We searched among 11 crystals of two elements for one with a volume per atom of 14.08 Å³, within 0.30 Å³, calculating the volume per atom with PBEsol in VASP 6.6.1 for one candidate at a time.

As a guide to the search, the table below lists the mean atomic mass of each candidate, which is already known.

```
candidate  structure  mean atomic mass (u)
MoSi2         P6_222                    51
WGe             Pmma                   128
Al4Pt           Ccce                    61
Al4Co           I4/m                    33
AlNi          P4/mmm                    43
Ga2Te3          Imm2                   104
FeNi5           Pmmm                    58
FePd3           C2/m                    94
IrS2          rutile                    85
BeS        rock salt                    21
AlCd            R-3m                    70
```

Since earlier results for crystals of two elements show that a larger volume per atom is mostly found where the mean atomic mass is higher, the search was directed accordingly. For the first candidate, AlCd, we obtain a volume per atom of 18.98 Å³. As the value lies above the target, the search continued with Al4Co, which has a lower mean atomic mass of 33 u and gives 13.89 Å³. With agreement within the tolerance, this crystal is the one sought, found after two runs.